The band gap of AlInAsP (R3m) as a function of thickness of a film with (11-20) faces

Calculations with PBEsol, run in VASP, are used to locate the thickness of a film with (11-20) faces at which the band gap of AlInAsP (R3m) comes to 0.868 eV, with a tolerance of 0.050 eV. Calculations are available at 4.1, 8.1, 12.2 and 16.3 Å and at no other settings.

We begin at 4.1 Å, where the calculation yields 1.851 eV. The first run was placed at one end of the range of settings, and its result came out too high. Only settings on one side are left to try, so the search moves to 8.1 Å, which gives 1.251 eV. Since the value moved towards the target without getting there, 16.3 Å, further in the same direction, is tried next and gives 0.851 eV. Here the result agrees with the target of 0.868 eV to within the tolerance, and the search closes after three runs.